The question here is what biaxial strain in the (001) plane brings the maximum zone-centre phonon frequency without LO shift of MgO (rock salt) to 411 cm⁻¹, to within 3 cm⁻¹. Calculations with PBE in Quantum ESPRESSO answer it. The settings we could run are 0, +1, +2 and +3 %. Nothing in between was computed.

At +1 % the result is 389 cm⁻¹. That's too low, and one run doesn't show which way to go, so the next is at +2 %. It gives 412 cm⁻¹. Close enough to the target of 411 cm⁻¹. Done after two runs.